We're looking through 13 crystals that contain chlorine for an effective hole mass of 1.32 mₑ, with a tolerance of 0.05 mₑ. The effective hole mass of each candidate is calculated with optB88-vdW in SIESTA 5.4.2 as we go. Here is the band gap for every candidate, taken from earlier calculations:

| candidate | band gap (eV) |
|---|---|
| Ag3AuCl4 (P-43m) | 0.855 |
| PbCl2 (fluorite) | 3.371 |
| CaCl2 (fluorite) | 5.097 |
| ZrSnCl6 (P-31m) | 2.361 |
| HfNCl (R-3m) | 2.087 |
| Na5Br2Cl3 (Immm) | 4.404 |
| LiCl (rock salt) | 6.428 |
| CsGeI2Cl (Pmm2) | 0.788 |
| Na4Br3Cl (Pm-3m) | 4.512 |
| Li3AgCl4 (Pm-3m) | 1.848 |
| Ca2H2BrCl (P4mm) | 4.096 |
| ZrGeCl6 (P-31m) | 2.461 |
| KPbCl3 (cubic perovskite) | 2.162 |

We can lean on earlier results here. For crystals that contain chlorine, a larger band gap mostly comes with a larger effective hole mass.

Our first calculation is for CsGeI2Cl, which comes to 0.11 mₑ. This undershoots. The search turns to LiCl, whose band gap is larger at 6.428 eV. The result is 1.35 mₑ. Here we have it: this crystal is the one we wanted.